Choosing the strain along [100] under uniaxial stress for FeNi2Pt (Pmma) to reach a set transverse strain

Which strain along [100] under uniaxial stress gives FeNi2Pt (Pmma) a transverse strain of -0.49 %, within 0.07 %? To find out, we ran PET-OMat-S calculations in UPET at several settings. The available settings for this search are -2.4, -1.2, +1.2 and +2.4 %, so the answer has to be taken from these alone.

The first run, at +2.4 %, gives -0.71 %.

With the value too low, the choice of the next setting follows from the fact that a crystal that is stretched in one direction usually shrinks across it. Accordingly, -1.2 % is tried next, and it yields 0.32 %.

Drawing a straight line through the two most recent points gives roughly +1.6 % for the target. The closest setting we can use is +1.2 %, and it yields -0.34 %.

Between +1.2 % and +2.4 % the result passes the target of -0.49 %, but neither of these neighbouring settings lands within the tolerance. The best available result is -0.34 %, from +1.2 %. Linear interpolation places the target at roughly +1.7 %.